### Tuning the in-plane stress of TiSi (Cmmm) by biaxial strain in the (100) plane

Search over biaxial strain in the (100) plane for TiSi (Cmmm). Goal: in-plane stress = 3.5 GPa within 0.4 GPa. Runs: PBEsol, VASP 6.6.1. Runs are available only at -2.4, -1.2, +1.2 and +2.4 %.

Start at +2.4 %. Result: 4.3 GPa. Value so far is too high. Since more stretching needs more tensile stress, the next setting is +1.2 %, which gives 2.2 GPa. Result: no setting qualifies. Closest is +2.4 % with 4.3 GPa. The target of 3.5 GPa lies between the values for +1.2 % and +2.4 %, two neighbouring settings, and interpolating linearly between them places it at about +1.9 %.